## Screening films with (10-10) faces that contain selenium for a specified minimum direct gap

The aim is to identify, among 8 films with (10-10) faces that contain selenium, a crystal whose minimum direct gap is 1.34 eV to within 0.03 eV. Candidates are calculated one after another with PBEsol using the unnamed plane-wave code. The mean nearest-neighbour distance of each candidate is known from earlier calculations and is listed below.

```
candidate             crystal structure                    film  mean nearest-neighbour distance (Å)
Zn2CdSe3(10-10)                  P6_3mc                  10.6 Å                                 2.44
MgZnSe2(10-10)                     R-3m                   5.5 Å                                 2.42
CdSe(10-10)                    wurtzite                   7.4 Å                                 2.57
Zn2CdHg3Se3S3(10-10)               P31m                   6.2 Å                                 2.38
Pb2SeS(10-10)                      R-3m                   3.7 Å                                 2.70
Sn3Te2Se(10-10)                   P-3m1                   7.6 Å                                 2.87
Si5Se2O8(10-10)                       –  7 Å, Se at the surface                                 1.74
MgCd5SeS5(10-10)                   P31m                  18.6 Å                                 2.48
```

Among films with (10-10) faces that contain selenium, a larger mean nearest-neighbour distance has mostly gone with a smaller minimum direct gap in earlier results, and the search uses this as a guide. The first candidate is Sn3Te2Se(10-10), with a minimum direct gap of 0.56 eV. This result is too low. A crystal with a smaller mean nearest-neighbour distance is therefore next. This is Zn2CdHg3Se3S3(10-10), with a mean nearest-neighbour distance of 2.38 Å. It gives 1.71 eV. On a straight line through the last two points, the target corresponds to a mean nearest-neighbour distance of approximately 2.54 Å. The nearest remaining crystal, CdSe(10-10) (2.57 Å), gives 1.32 eV. The result is close enough to 1.34 eV, so this is the crystal that was looked for. The search took three runs.